Tuning the volume per atom of Sr3ZrHf2O9 (P4/mmm) through the biaxial strain in the (110) plane

The question here is at which biaxial strain in the (110) plane the volume per atom of Sr3ZrHf2O9 (P4/mmm) reaches 13.591 Å³, within 0.020 Å³, and we answer it with r2SCAN calculations in VASP. Keep in mind, though, that runs are possible at -2.25, -1.5, -0.75 and 0 % and nowhere in between.

The first run is at 0 %, and it comes out at 13.993 Å³. The value so far is too high, and since stretching a crystal usually gives it more volume, the next setting to try is -0.75 %, which gives 13.857 Å³. A straight line through the last two runs reaches the target at about -2.22 %. The nearest setting we can use is -2.25 %, and it gives 13.584 Å³. That is close enough, and with three runs made the search is finished.